# Finding the pressure that gives NiCu2Ag3Sn2 (R3m) a chosen density

We look for the pressure that brings the density of NiCu2Ag3Sn2 (R3m) to 10.125 g/cm³ within 0.060 g/cm³, using r2SCAN in VASP. Only 0, 4, 8, 12 and 16 GPa are available as settings for the runs.

The search begins at 12 GPa, which gives 10.391 g/cm³. The current result is too high. We use the fact that pressure raises the density and choose 4 GPa as the next setting. This run gives 9.851 g/cm³.

A straight line through the last two runs reaches the target at about 8.1 GPa. The nearest available setting, 8 GPa, gives 10.136 g/cm³. With this run the target 10.125 g/cm³ is met within the tolerance. The search is complete after three runs.